We look for the biaxial strain in the (001) plane at which the volume per atom of AlGaAsP (Pmm2) reaches 21.73 Å³ within 0.02 Å³, and answer this with PBEsol calculations in Quantum ESPRESSO 7.5. Only the settings -0.5, 0, +0.5 and +1 % are open to calculation.

We start at 0 % and obtain 21.51 Å³. So far the result is too low, and stretching a crystal usually gives it more volume. The search therefore continues with +1 % and obtains 21.73 Å³. The result meets the target within the tolerance, and the search stops after two runs.